Setting the thickness of a film with (001) faces to obtain a given surface energy for TiNiSi (Pnma)

Using MACE-MPA-0 in MACE 0.3.16, we determine the thickness of a film with (001) faces at which TiNiSi (Pnma) attains a surface energy of 2.284 J/m², to within 0.009 J/m². We compute this quantity only at 3.5, 7, 10.5 and 14.1 Å.

The search begins at 10.5 Å, which yields 2.467 J/m². This is too high, and a single run does not show which way to go, so we add a second run at 7 Å, which gives 2.458 J/m². We continue in the same direction to 3.5 Å, because the last step did not go far enough, and obtain 2.289 J/m². The result meets the tolerance, and no further runs are needed.